## Search among crystals of space group P6_3/mmc for a specified elastic constant C44

An elastic constant C44 of 245 GPa, to within 9 GPa, is sought among 9 crystals of space group P6_3/mmc. One candidate at a time is calculated with PBEsol in the unnamed code. The mean nearest-neighbour distance of each candidate is known from earlier calculations and is listed in the following table.

| candidate | mean nearest-neighbour distance (Å) |
|---|---|
| Hf2AlN | 2.3988 |
| Zr2AlC | 2.4672 |
| AlAuS2 | 2.3119 |
| Ni3Pd | 2.4811 |
| CrB2 | 1.8487 |
| Ti2AlN | 2.2497 |
| Zr2AlN | 2.4281 |
| SrRhAs | 2.6976 |
| NbMoN2 | 2.1871 |

Earlier results for crystals of space group P6_3/mmc show that a larger mean nearest-neighbour distance mostly goes with a lower elastic constant C44. This is used to guide the choice of candidates.

1. The search is begun with Zr2AlN, for which 114 GPa is obtained.
2. Too low a value calls for a smaller mean nearest-neighbour distance, and Ti2AlN, with 2.2497 Å, is calculated next, yielding 135 GPa.
3. Since the result is too low, a smaller mean nearest-neighbour distance is required. The candidate CrB2 (1.8487 Å) gives 250 GPa.

This is the crystal that was sought, and the search ends after three runs.